**The density of crystals that contain selenium and a search for a set value**

The task is to find, among 15 crystals that contain selenium, a crystal whose density is 5.931 g/cm³ within 0.100 g/cm³. Each candidate is calculated in turn with PBE, using VASP. The mean atomic mass of each candidate is already known and is listed below.

```
candidate            mean atomic mass (u)
BaCa2PbSe (P4/mmm)                  100.7
ZnPtSe2 (C2/m)                      104.6
Ge2Sb2Te3Se2 (Cm)                   103.3
CsBiP2Se6 (P2_1)                     87.8
KCrSeS (R3m)                         50.5
ZnCd3Te2Se2 (Cmm2)                  102.0
TaNbSe5 (Cmcm)                       95.5
Cd4TeSeS2 (P3m1)                     90.0
MgAlGaSe4 (R3m)                      62.4
NaBiTeSe (R3m)                      109.6
MgZn4Te4Se (Imm2)                    87.5
Mg2Mn4SeS5 (P3m1)                    42.3
Pb3SeS2 (Imm2)                      127.4
Zn6TeSe2S3 (P4/mmm)                  64.5
CsSb2Se6 (Fd-3m)                     94.5
```

The choice of candidate rests on a trend from earlier results for crystals that contain selenium. Those with a higher mean atomic mass mostly show a higher density. The first candidate is Ge2Sb2Te3Se2, with a density of 5.566 g/cm³. Too low, so we move to a higher mean atomic mass. For NaBiTeSe, with 109.6 u, the result is 5.959 g/cm³. This crystal is the one sought, and the search ends.